**Picking one crystal from crystals of space group Imm2 that contain nitrogen by its Debye temperature**

Using MACE-MPA-0 in MACE, candidates from 11 crystals of space group Imm2 that contain nitrogen are calculated in turn to find a Debye temperature of 578.22 K, within 7.00 K.

Each candidate is listed with its mean atomic mass, which is already known.

```
candidate	mean atomic mass (u)
Hf2Ti2TaN5	70.4
ZrHfMoN3	67.9
Al3P2N	26.2
Ta2NbN3	82.8
Zr3MoN2	66.3
YSc2In2N5	47.8
Hf2Nb3C2N3	70.2
GaIn2AsN2	67.0
ZrHfTiN3	59.9
VWN2	65.7
TiTaN2	64.2
```

Guide for the choice: in earlier results for crystals of space group Imm2 that contain nitrogen, mean atomic mass and Debye temperature mostly move in opposite directions, a higher mean atomic mass with a lower Debye temperature.

1. The first candidate is Hf2Ti2TaN5. Its Debye temperature comes out as 483.68 K.
2. That is below the target, so the next candidate should have a lower mean atomic mass: ZrHfTiN3, whose mean atomic mass is 59.9 u. It gives 566.62 K.
3. To raise the result, the next crystal has a lower mean atomic mass: YSc2In2N5, at 47.8 u. Its calculation gives 577.39 K.

That matches the target of 578.22 K within the tolerance. Search done after three runs.